Finding a target mean nearest-neighbour distance among crystals of space group Pmn2_1

The task is to find a crystal with a mean nearest-neighbour distance of 2.70 Å, within 0.04 Å. There are 15 crystals of space group Pmn2_1 to choose from. We calculate them one by one with PBE in the unnamed plane-wave code. For each candidate we already know the mean atomic mass:

```
candidate   mean atomic mass (u)
InCoAgSb                     101
GaAlP2                        40
AlBAs2                        47
PbSO4                         51
CuInS2                        61
CuAgAs2Te2                    96
NiAgSnSb                     102
AlHO2                         15
V2RuWO10                      39
ZrHfO4                        56
GaInN2                        53
Ag8SnSe6                      97
VWO5                          45
ZnSiP2                        39
FeNiB2                        34
```

Among crystals of space group Pmn2_1, a higher mean atomic mass mostly goes with a larger mean nearest-neighbour distance. Earlier results show this. It guides our choice.

The first candidate is GaInN2. Its mean nearest-neighbour distance comes out as 2.01 Å.

This lies below the target. So we move to a higher mean atomic mass. InCoAgSb has 101 u and gives 2.63 Å.

Too low. We need a higher mean atomic mass, so we take NiAgSnSb (102 u). It gives 2.67 Å.

The result is close enough to 2.70 Å, and the search stops here.